For ScInN2 (P4/mmm), the strain along [110] under uniaxial stress was sought at which the band gap equalled 1.722 eV to within 0.005 eV. The band gap was calculated with HSEsol using VASP. These calculations were performed on structures relaxed in advance with PBEsol. Runs were possible only at the following settings: -3, -2, -1 and 0 %.

Starting at 0 %, the calculation gave a value of 1.619 eV. Because the opening run sat at an extreme of the range and its result fell short of the target, the search continued from the one side left open. Setting -2 % was tried next and yielded 1.685 eV.

The last two results, joined by a straight line, pointed to roughly -3.1 %. Since -3 % was the nearest available setting, the run was made there, giving 1.722 eV. This value satisfied the tolerance set for the target, and the search finished after three runs in total.